Which biaxial strain in the (0001) plane gives ZrHf2Se2S4 (P3m1) an in-plane stress of 1.6 GPa, within 0.2 GPa, is the question here, and calculations with PET-MAD-S 1.6+D3(BJ) in UPET 0.3.1 settle it. We restrict the runs to -1, -0.5, +0.5 and +1 %, and no intermediate settings are computed.

At +0.5 %, the first calculation yields 0.8 GPa.

The search now has a value that is too low. Because more stretching needs more tensile stress, it turns to +1 %, and this run produces 1.5 GPa.

This meets the target of 1.6 GPa within the tolerance, so no further runs are needed.